This report covers a search among 11 crystals of space group I2_12_12_1 for a longitudinal speed of sound of 3.7 km/s within 0.1 km/s. Each candidate is calculated separately with PET-OMat-S in UPET. Candidates and their known mean atomic masses:

```
candidate	mean atomic mass (u)
Al3AgAsPTe2	69
CoNi5CuPt	76
ZnGeSbP	73
MgPbAsP	84
Sr2Au3PdGe4	116
MgSiAsP	40
AlCuTeS	63
MgZnC2N4	21
MgSnAsP	62
GaBP2	36
AlAgTeS	74
```

Guiding rule, from earlier results for crystals of space group I2_12_12_1: the mean atomic mass and the longitudinal speed of sound mostly move in opposite directions, so a higher mean atomic mass points to a lower longitudinal speed of sound.

Run 1: MgZnC2N4, 5.9 km/s.

The value exceeds the target. Next is Al3AgAsPTe2, which has a higher mean atomic mass (69 u). Result: 4.1 km/s.

The result is too high. CoNi5CuPt, with a higher mean atomic mass (76 u), follows and gives 5.3 km/s.

Contrary to the guiding rule, CoNi5CuPt is further from the target. Other factors besides mean atomic mass are involved, and the search goes on. Since the result is above target, Sr2Au3PdGe4 is chosen for its higher mean atomic mass of 116 u. It gives 3.3 km/s.

Too low. Moving to a lower mean atomic mass, MgPbAsP (84 u) is calculated and yields 3.7 km/s.

That matches the target of 3.7 km/s, so this crystal is the one sought. The search is complete after five runs.